This search looks for the share of Ni replaced by Ag that gives FeNiPt2 (P4/mmm) a lattice parameter a of 5.47 Å ± 0.01 Å. The runs are made with PBE in VASP. Runs are possible only at 0, 33.3, 66.7 and 100 %.

The first run is at 33.3 % and gives 5.53 Å. This is above the target. To learn which way to go, a second run is made at 100 %. It gives 5.68 Å. The linear estimate from the last two runs is about 7 %. The next run uses the nearest available setting, 0 %, and gives 5.47 Å. This matches the target of 5.47 Å within the tolerance. The search stops here.